## Which of the crystals of three elements has the maximum zone-centre phonon frequency without LO shift I am after

Goal: among 9 crystals of three elements, one with a maximum zone-centre phonon frequency without LO shift of 666.93 cm⁻¹, within 30.00 cm⁻¹. I run r2SCAN in the unnamed code on the candidates one after the other.

I collected the mean nearest-neighbour distance of the candidates from earlier calculations:

\begin{tabular}{lrr}
\hline
candidate & structure & mean nearest-neighbour distance (Å) \\
\hline
Ag2GeO3 & Pmmn & 1.9110 \\
HfSnO4 & Cm & 1.9886 \\
Fe2RuSn & F-43m & 2.6475 \\
VGa3O7 & R3m & 1.7945 \\
Ag2RhIr & P3m1 & 2.6956 \\
KNa2Cl3 & Immm & 2.8282 \\
Ta2RuW & P4/mmm & 2.7624 \\
MgHgTe2 & P3m1 & 2.8151 \\
Ga3As2P & I-4m2 & 2.4131 \\
\hline
\end{tabular}

Earlier results for crystals of three elements show that those with a larger mean nearest-neighbour distance mostly have a lower maximum zone-centre phonon frequency without LO shift. I use this to choose the next candidate.

1. The first candidate is Ta2RuW, and its maximum zone-centre phonon frequency without LO shift comes out as 214.48 cm⁻¹.
2. The result is below the target, so I picked Ga3As2P, with a smaller mean nearest-neighbour distance of 2.4131 Å. Result: 355.07 cm⁻¹.
3. Below target. Next candidate: HfSnO4, mean nearest-neighbour distance 1.9886 Å, which is smaller. It gives 871.65 cm⁻¹.

I am closing this search without a match. Going by the results so far and the rule I used to pick candidates, the crystal I want should have a mean nearest-neighbour distance between 1.9886 Å and 2.4131 Å, but none of the untried candidates falls in that range. The closest I got, after three runs, was 871.65 cm⁻¹, for HfSnO4.